### A search of films with (11-20) faces that contain sulfur for a given ionisation energy

Which of 11 films with (11-20) faces that contain sulfur reaches an ionisation energy of 6.065 eV, within 0.050 eV? Candidates are calculated one after another with LDA in CP2K 2026.2. Structural relaxation was done separately, with PBE, before these runs.

Earlier calculations give the band gap for each candidate:

\begin{tabular}{lrrr}
\hline
candidate & crystal structure & film & band gap (eV) \\
\hline
ZnCdHgS3(11-20) & P3m1 & 8.2 Å & 1.312 \\
ZnCd2SeS2(11-20) & P3m1 & 6.2 Å & 1.663 \\
Al2CS(11-20) & R3m & 6.9 Å & 1.035 \\
Zn5Te2Se2S(11-20) & R3m & 8.3 Å & 1.656 \\
MgZn3SeS3(11-20) & R3m & 3.9 Å & 2.919 \\
ZnS(11-20) & R3m & 5.8 Å & 2.481 \\
In2CS(11-20) & R3m & 7.7 Å & 0.482 \\
Cd4HgS5(11-20) & R3m & 6.3 Å & 1.415 \\
Zn2Hg2TeSe2S(11-20) & R3m & 4.3 Å & 1.716 \\
InAgS2(11-20) & R-3m & 7.6 Å & 2.417 \\
ZnCdSeS(11-20) & P3m1 & 6.1 Å & 1.895 \\
\hline
\end{tabular}

Among films with (11-20) faces that contain sulfur, a larger band gap has mostly gone with a higher ionisation energy in earlier results. The search uses this to choose candidates.

ZnCdHgS3(11-20) is calculated first and gives 6.011 eV. The result is below target. Next is Cd4HgS5(11-20), with a larger band gap of 1.415 eV, giving 5.975 eV. Cd4HgS5(11-20) shifted the value the wrong way. Band gap does not account for everything here. Zn5Te2Se2S(11-20) follows, chosen for its larger band gap of 1.656 eV. Result: 5.605 eV. For Zn5Te2Se2S(11-20), the result departs from the target despite its band gap. The search goes on. To raise the value, InAgS2(11-20) (band gap 2.417 eV, so larger) is tried: 6.618 eV. A straight line through the last two results puts the target at a band gap of about 2.002 eV. Closest among those left is ZnCdSeS(11-20) (1.895 eV), which gives 6.062 eV. With this result inside the tolerance, this crystal is the answer. The search ends.